For SnTeSe (P3m1), the strain along [1-100] under uniaxial stress is varied until the Fermi velocity is 6.94 ×10⁵ m/s within 0.02 ×10⁵ m/s. All runs use LDA in CP2K. Calculations can be run at -2.25, -1.5, -0.75 and 0 % only.

First run at -2.25 %: 6.76 ×10⁵ m/s. Because the first run, at the end of the range, already came out too low, the search moves to the remaining side and continues with -0.75 %: 7.05 ×10⁵ m/s.

Taking the last two runs as a straight line, the target falls at about -1.32 %. The closest setting available, -1.5 %, yields 6.93 ×10⁵ m/s. This is within the tolerance. The search is complete after three runs.